Search over biaxial strain in the (001) plane for a set mean nearest-neighbour distance of ReMo3Te4S4 (Pm)

Question: at which biaxial strain in the (001) plane does the mean nearest-neighbour distance of ReMo3Te4S4 (Pm) reach 2.523 Å, within 0.001 Å? Calculations with r2SCAN+D3(BJ) in GPAW are used to find out. Runs can be done only at 0, +0.8, +1.6 and +2.4 %.

Starting at +0.8 %, the calculation gives 2.520 Å.

Current value too low. As stretching a crystal usually moves its atoms apart, +1.6 % is the setting to try now. It gives 2.523 Å. Close enough to 2.523 Å. Stopped after two runs.